## Screening crystals that contain sodium by mean nearest-neighbour distance

Among 10 crystals that contain sodium, one with a mean nearest-neighbour distance of 2.475 Å, within 0.050 Å, is wanted. The calculations are done with PET-MAD-S 1.6 in UPET 0.3.1, candidate by candidate.

Before the search begins, the mean atomic mass is known for every candidate. The table lists these values.

| candidate | mean atomic mass (u) |
|---|---|
| Na2LiS3 (Amm2) | 24.8 |
| Na2MgC2O6 (R-3) | 17.3 |
| NaInS2 (I-42d) | 50.5 |
| NaLiV2O4 (P-3m1) | 24.5 |
| Na6CdCl8 (Fm-3m) | 35.6 |
| Na3Sb (P6_3/mmc) | 47.7 |
| KNa2BiF6 (Fm-3m) | 40.8 |
| NaLiB2F8 (Amm2) | 17.0 |
| NaLi2F3 (P2/m) | 15.6 |
| Rb3NaH4 (C2) | 35.4 |

For crystals that contain sodium, a higher mean atomic mass has mostly gone together with a larger mean nearest-neighbour distance in earlier results, and this helps us decide which candidate to try. We begin with Rb3NaH4. Its mean nearest-neighbour distance comes out as 2.719 Å. Too high. The next choice is Na2LiS3, with a lower mean atomic mass of 24.8 u, and it yields 2.456 Å. The search ends here, as this crystal matches what we were looking for.